**The density of states near the Fermi level of crystals that contain molybdenum and the search for a target value**

This part of the report searches 11 crystals that contain molybdenum for one with a density of states near the Fermi level of 1.05 states/eV per atom, within 0.03 states/eV per atom, and the density of states near the Fermi level of each candidate is calculated in turn with SOGGA in VASP 6.6.1.

For each of the candidates, the mean nearest-neighbour distance had already been calculated previously, and the values are listed below.

```
candidate         mean nearest-neighbour distance (Å)
NbCo6Mo (P4/mmm)                                 2.50
Nb3Mo (Fm-3m)                                    2.79
Mo3B2 (P4/mbm)                                   2.19
NbCu6Mo (P4/mmm)                                 2.53
TiMoCN (P4mm)                                    2.11
NbAl6Mo (P4/mmm)                                 2.69
Rh2WMo (P4/mmm)                                  2.71
Ta3MoC4 (Pmmm)                                   2.20
Ru2WMo (P4/mmm)                                  2.72
Pt2WMo (P4/mmm)                                  2.70
ZrMo2CN2 (Imm2)                                  2.13
```

Earlier results for crystals that contain molybdenum show that those with a larger mean nearest-neighbour distance mostly also have a higher density of states near the Fermi level, and this trend was used to guide the choice of candidates.

I started with Rh2WMo, and its density of states near the Fermi level comes out as 0.47 states/eV per atom. Since the result is too low, I chose a crystal with a larger mean nearest-neighbour distance next, namely Nb3Mo (2.79 Å), and it gives 1.04 states/eV per atom. This value is sufficiently close to the target, so this crystal is the one the search was aiming for.